**Identification of a crystal with a given effective electron mass among crystals that contain oxygen**

One of 10 crystals that contain oxygen is to be identified whose effective electron mass comes to 0.518 mₑ, within 0.010 mₑ. The candidates are calculated in turn with MS2 in VASP.

The following table lists the candidates together with their minimum direct gap, taken from earlier calculations.

```
candidate         structure  minimum direct gap (eV)
Sc2AlInO6                R3                     4.22
BaSn2PbO6            P4/mmm                     2.42
MgGaInO4                R3m                     2.55
ZrGeO4               Pmn2_1                     2.23
CaGeSn2O6            P4/mmm                     2.72
LaScO3                 R-3c                     4.55
MgZn2O3              I4/mmm                     2.86
YAlO3      cubic perovskite                     3.84
Li2TaSbO6              P4/m                     3.07
SnO2                 rutile                     1.39
```

For crystals that contain oxygen, previous calculations indicate that the effective electron mass is mostly larger where the minimum direct gap is larger. The candidates are selected on this basis.

BaSn2PbO6 is calculated first and gives 0.246 mₑ. The value lies below the target. Choosing a larger minimum direct gap, the next candidate is Li2TaSbO6 at 3.07 eV, giving 0.370 mₑ. A straight line through the two latest results reaches the target at a minimum direct gap near 3.85 eV. With 3.84 eV, YAlO3 is the nearest remaining candidate and gives 0.456 mₑ. By a linear estimate, the target corresponds to a minimum direct gap of about 4.40 eV. The candidate nearest to this, LaScO3 at 4.55 eV, yields 1.158 mₑ. The last two results, connected by a straight line, point to a minimum direct gap of about 3.90 eV. The next candidate is therefore Sc2AlInO6, whose minimum direct gap of 4.22 eV is closest. Its result is 0.477 mₑ. No match was found. The minimum direct gap of the wanted crystal should fall between 4.22 eV and 4.55 eV, judging by the results so far and the guiding rule, and no candidate left untried lies in that interval. Among the crystals computed in five runs, Sc2AlInO6 came closest, with 0.477 mₑ.